Target: a Fermi velocity of 9.560 ×10⁵ m/s, within 0.500 ×10⁵ m/s, among 11 crystals that contain copper. Candidates are computed in turn with r2SCAN+D3(BJ) in VASP 6.6.1. Structures come from an earlier relaxation with PBE.

Each candidate's mean atomic mass is known beforehand and listed below.

```
candidate	structure	mean atomic mass (u)
InCu	P3m1	89.2
ZnCuSeS	P3m1	60.0
CuO	P4_2/mmc	39.8
InCu	R-3m	89.2
CdCuS2	P-4m2	60.0
NaCuF2	P4/mmm	31.1
Zn2CuAu	Heusler	97.8
ZnCu	CsCl type	64.5
ZnCuSe2	R3m	71.7
AlCu	R-3m	45.3
CuAgF2	P4/mmm	52.4
```

Earlier results for crystals that contain copper show that a higher mean atomic mass mostly goes with a higher Fermi velocity, which guides the choice.

The first candidate, CuO, gives 2.961 ×10⁵ m/s. The result is too low. Next comes ZnCuSe2, whose mean atomic mass is higher (71.7 u). It gives 4.276 ×10⁵ m/s. Since the result falls short of the target, the next candidate is chosen with a higher mean atomic mass. This is Zn2CuAu, with a mean atomic mass of 97.8 u, and its calculation yields 14.227 ×10⁵ m/s. The result is too high. Next comes InCu (P3m1), whose mean atomic mass is lower (89.2 u). It gives 9.157 ×10⁵ m/s. This crystal fits the target, so the search stops here.